Among 15 crystals of space group R-3, which one reaches a minimum direct gap of 1.63 eV within 0.10 eV? The minimum direct gap is calculated for a single candidate at a time, using LDA in CP2K 2026.2. We took the crystal structures as relaxed beforehand with r2SCAN. Each candidate comes with a known mean atomic mass, as listed below.

| candidate | mean atomic mass (u) |
|---|---|
| MgTiO3 | 24.0 |
| GaInF6 | 37.3 |
| ZnSnO3 | 46.4 |
| La2CdNiO6 | 54.5 |
| La2ZnNiO6 | 49.8 |
| LaPb2BiO6 | 85.8 |
| MnGeO3 | 35.1 |
| RbSn2P3O12 | 33.8 |
| RbSbF6 | 40.2 |
| La2NiHgO6 | 63.3 |
| CdGeO3 | 46.6 |
| Al6MoO12 | 23.7 |
| NaSbO3 | 38.5 |
| CdTiO3 | 41.7 |
| ScInO3 | 41.6 |

Previous results for crystals of space group R-3 point to a simple trend, in which those with a higher mean atomic mass mostly have a smaller minimum direct gap. The choice of candidates follows this trend. La2NiHgO6 goes first, with a minimum direct gap of 0.99 eV. To bring the result up, we choose La2CdNiO6, whose mean atomic mass is lower at 54.5 u. The calculation gives 1.13 eV. That is too low, so next comes a crystal with a lower mean atomic mass: La2ZnNiO6, whose mean atomic mass is 49.8 u. It gives 0.91 eV. The result for La2ZnNiO6 moved away from the target, against the rule of thumb, so the mean atomic mass is not all that counts. We carry on with the search. To bring the result up, we choose CdTiO3, whose mean atomic mass is lower at 41.7 u. The calculation gives 2.96 eV. Going by a linear estimate through the last two results, the target lies at a mean atomic mass near 47.0 u. Among the remaining crystals, CdGeO3 is closest with 46.6 u, and it gives 1.66 eV. This crystal meets the target of 1.63 eV within the tolerance, which ends the search after five runs.